## Tuning the change in volume per atom of ScInN2 (P3m1) through the pressure

To find the pressure at which ScInN2 (P3m1) has a change in volume per atom of -3.844 %, within 0.500 %, a series of PBEsol calculations was run in VASP. Only the settings 3, 6, 9 and 12 GPa were available for the runs.

We start at 12 GPa, where the calculation yields -11.687 %. The opening run sat at one end of the available settings, and the value it produced was too low. The remaining candidates all lie on one side, so 6 GPa comes next. Its result is -4.145 %. This meets the target of -3.844 % within the tolerance, so the search stops after two runs.